Calculations with rev-vdW-DF2 in CP2K are used to identify which of 12 crystals of space group P6/mmm reaches a Fermi velocity of 8.613 ×10⁵ m/s, within 0.200 ×10⁵ m/s. The candidates are treated one at a time. The table below gives the known mean atomic mass of every candidate.

```
candidate  mean atomic mass (u)
Ta                       180.95
LuB2                      65.53
Nb                        92.91
YB2                       36.84
LaGa2                     92.79
BaGa2                     92.26
NbB2                      38.18
MgB2                      15.31
Zr                        91.22
TaB2                      67.52
MoB2                      39.19
Ti                        47.87
```

Among crystals of space group P6/mmm, previous calculations indicate that a higher mean atomic mass usually goes with a lower Fermi velocity. This trend informs which candidate to examine next.

1. Beginning with NbB2, the Fermi velocity is found to be 8.169 ×10⁵ m/s.
2. With the value below the target, YB2 is chosen for its lower mean atomic mass of 36.84 u. Its result is 6.026 ×10⁵ m/s.
3. The outcome for YB2 runs against the rule of thumb and takes the value away from the target. Other factors besides the mean atomic mass must play a part, and the search continues. Since the value is too low, the next candidate should have a lower mean atomic mass. MgB2, with 15.31 u, gives 8.633 ×10⁵ m/s.

This crystal fulfils the requirement, and no further candidates need to be examined.